The question for Li2PtOsO6 (R-3) is at which biaxial strain in the (0001) plane its mean nearest-neighbour distance reaches 1.893 Å, within 0.002 Å. We answer it with PBE calculations in VASP. For this study, runs are limited to -3, -2, -1 and 0 %, with nothing in between.

First up is -1 %, giving 1.913 Å.

So far the result is too high. We know that stretching a crystal usually moves its atoms apart, so that points to -3 % as the next setting. It gives 1.893 Å.

Close enough to the target of 1.893 Å, so we are done after two runs.